A target density among crystals of space group P4/mmm

The task is to find which of 16 crystals of space group P4/mmm has a density of 7.020 g/cm³, give or take 0.300 g/cm³. Each candidate is calculated in turn with RPBE, using SIESTA 5.4.2. To guide the choice, the table below gives the mean atomic mass of each candidate, which is known in advance.

| candidate | mean atomic mass (u) |
|---|---|
| SrTi2PbO6 | 48.7 |
| RbLaZr2O6 | 50.3 |
| Al2CoRh | 54.0 |
| Fe2Pd9Pt | 105.4 |
| Ca2ScAuO4 | 48.3 |
| La2AsN | 91.7 |
| Sr2TiSnO6 | 43.8 |
| Ba2ZrTiO6 | 51.0 |
| HfTiCN | 63.1 |
| TiMoN2 | 43.0 |
| TaRu | 141.0 |
| TaRhRu2 | 121.5 |
| BaGa4Ag3 | 92.5 |
| Co2PtRuSi8 | 53.2 |
| FeSi2 | 37.3 |
| LiMg | 15.6 |

Earlier results for crystals of space group P4/mmm show that those with a higher mean atomic mass mostly have a higher density as well. This trend guides the choice among the candidates. The calculation for Sr2TiSnO6, the first candidate, gives 5.391 g/cm³. Since the value falls short, the search moves to HfTiCN, whose mean atomic mass of 63.1 u is higher. It gives 9.175 g/cm³. The result is above the target. Turning to a crystal with a lower mean atomic mass, we pick Ca2ScAuO4 (48.3 u) and get 5.442 g/cm³. A linear estimate from the two latest results suggests a mean atomic mass of roughly 54.6 u. Among those not yet tried, Al2CoRh is nearest, with 54.0 u. Its result is 6.961 g/cm³. The value now falls within the accepted range around the target, so this is the crystal the search was after.